The mean nearest-neighbour distance of AlGa3AsP3 (Cm) is to reach 2.410 Å, within 0.001 Å, by a suitable choice of biaxial strain in the (001) plane. Calculations with PBE in VASP find it. We may compute the crystal at 0, +1, +2 and +3 % and at no other setting.

At 0 %, the first run gives 2.391 Å.

So far the result is too low, and stretching a crystal usually moves its atoms apart. This points to +2 %, which gives 2.410 Å. This lies within the tolerance, so the search ends after two runs.